# Biaxial strain in the (001) plane needed for a given mean nearest-neighbour distance in NaTi2BiO6 (P4mm)

At which biaxial strain in the (001) plane does the mean nearest-neighbour distance of NaTi2BiO6 (P4mm) reach 1.9737 Å, within 0.0008 Å? Calculations with SevenNet-l3i5+D3(BJ) in SevenNet 0.13.0 answer this. Runs are possible only at 0, +0.5, +1 and +1.5 %.

First run: at 0 %, the value is 1.9634 Å. The current value is too low. The next setting follows from physics, because stretching a crystal usually moves its atoms apart. We choose +0.5 %. It yields 1.9673 Å.

Drawing a straight line through the last two results gives about +1.32 %. The nearest setting we can use is +1.5 %. There the value is 1.9755 Å. Since the target falls between the results at +0.5 % and +1.5 %, +1 % comes next. There the value is 1.9714 Å. The target of 1.9737 Å lies between the results for +1 % and +1.5 %. Neither result is within the tolerance. The closer one is +1.5 %, with 1.9755 Å. A straight line between the two results reaches the target at about +1.28 %.